# Finding the biaxial strain in the (0001) plane that sets the phonon-limited hole mobility at 300 K in the strained plane of Zn2SeS (P3m1)

For Zn2SeS (P3m1) we seek the biaxial strain in the (0001) plane that brings its phonon-limited hole mobility at 300 K in the strained plane to 110.91 cm²/(V s), allowing a tolerance of 0.80 cm²/(V s). The calculations are run with PBEsol in Quantum ESPRESSO. For the mobility, the bands were fitted to HSE06 in VASP, and the electron–phonon couplings come from a GGA in Quantum ESPRESSO. We are restricted to the settings -1.5, -1, -0.5 and 0 %, since runs are possible at these and at no others.

Starting at -1.5 %, the result is 117.31 cm²/(V s). The opening run, at an extreme setting, gave too high a value. That leaves settings on a single side. Next is -1 %, with a result of 111.44 cm²/(V s). This lies within the tolerance, so we are finished after two runs.